For HfPtSe4 (P2/m), we look for the biaxial strain in the (100) plane giving a strain normal to the plane of 2.67 %, accepting results within 0.30 %. The calculations use PBE+D3(BJ) in GPAW 26.7.0. Calculations can be carried out only at -3, -1.5, +1.5 and +3 %, so any answer is restricted to these settings.

The first run, at -1.5 %, gives 1.33 %. Because a crystal that is stretched in a plane usually gets thinner across it and the current value is too low, the workflow selects -3 % as the next setting. It returns 2.77 %. The value of 2.77 % at -3 % is within tolerance, so the search is complete after two runs. An interpolation between the runs puts the exact target of 2.67 % at roughly -2.90 %.